Locating a target elastic constant C44 among crystals of two elements

A crystal with an elastic constant C44 of 33 GPa, within 3 GPa, was searched for among 12 crystals of two elements. To this end, the elastic constant C44 was computed with UPET, using PET-OMat-S, for one candidate at a time.

The volume per atom of each candidate, as known from earlier calculations, is listed in the following table.

```
candidate,structure,volume per atom (Å³)
Cu4Ru,R-3m,12.4
WP,I4_1md,14.7
LiCl,wurtzite,20.9
HfAl3,I4/mmm,17.2
Al2Ni,antifluorite,15.2
TiMo3,Fm-3m,15.7
Cu3Ru,R-3m,12.5
Hf3Ge,Pm-3n,20.1
Ta3W,P4/mmm,17.6
IrPb,NiAs type,21.7
In2Au,antifluorite,24.5
Mn3Co5,Im-3m,11.6
```

The choice of the next candidate was based on earlier results for crystals of two elements, according to which a larger volume per atom is mostly accompanied by a lower elastic constant C44.

The search was started with Cu3Ru, giving 59 GPa. This result is too high, so a crystal with a larger volume per atom was chosen next: Al2Ni, whose volume per atom is 15.2 Å³. It gave 38 GPa. A straight line through the last two results put the target at a volume per atom of about 15.8 Å³. Of the candidates left, TiMo3 came nearest, at 15.7 Å³, and gave 69 GPa. The result for TiMo3 moved away from the target, contrary to the rule of thumb, which indicates that the volume per atom is not the only factor. The search was nevertheless continued. As the value was too high, LiCl was taken next because of its larger volume per atom of 20.9 Å³. A value of 9 GPa was obtained. According to a linear estimate, the target corresponded to a volume per atom of about 18.8 Å³. The next candidate was Ta3W (17.6 Å³), which gave 37 GPa. A crystal with a larger volume per atom was required, since the result was too high. For Hf3Ge, with 20.1 Å³, the calculation yielded 33 GPa. With 33 GPa, Hf3Ge satisfies the target of 33 GPa, and the search was concluded after six runs.